Target: a volume per atom of 11.038 Å³ for ScN (rock salt), within 0.008 Å³. The setting varied is strain along [110] under uniaxial stress, and each run is carried out with LDA in CP2K 2026.2. The workflow supports runs at the following settings only: 0, +0.8, +1.6 and +2.4 %.

The first run, at +0.8 %, gives 10.929 Å³.

At this point the result is too low. It is known that stretching a crystal usually gives it more volume, so the search moves to +1.6 %, obtaining 10.983 Å³.

The last two runs, joined by a straight line, point to about +2.41 %. Running at the nearest available setting, +2.4 %, gives 11.038 Å³.

This lies within the tolerance, so the search ends.